Consider 12 crystals that contain tellurium. Using PBE0 in VASP, we calculate the band gap candidate by candidate until one reaches 0.921 eV within 0.100 eV. The calculations were done on structures relaxed beforehand with a separate method, PBEsol. For each candidate we already know the mean atomic mass, as shown in the following table.

| candidate | structure | mean atomic mass (u) |
|---|---|---|
| MgTe | P6_3mc | 76.0 |
| Ni3TeO6 | R3 | 40.0 |
| Bi3SbTe3Se3 | Cm | 136.8 |
| NaNbAg2Te4 | I-42m | 105.3 |
| ZnHgTeS | P3m1 | 106.4 |
| AlInCu2Te4 | I-4 | 97.4 |
| MgHgTeSe | Pmm2 | 107.9 |
| Mg5Te3Se2 | I-4m2 | 66.2 |
| Zn2TeSe | P3m1 | 84.3 |
| Na4TeO5 | P-1 | 30.0 |
| MgCdTeSe | P3m1 | 85.8 |
| K4TeO5 | P-1 | 36.4 |

Earlier results for crystals that contain tellurium show that mean atomic mass and band gap mostly move in opposite directions, so that a higher mean atomic mass tends to go with a smaller value of band gap. We use this to guide the choice among the candidates.

The search opens with Mg5Te3Se2, whose band gap is 3.568 eV. This is too high, so we turn to a crystal with a higher mean atomic mass: Bi3SbTe3Se3, whose mean atomic mass is 136.8 u. It gives 0.949 eV. With this result the search ends, since the crystal matches the target of 0.921 eV.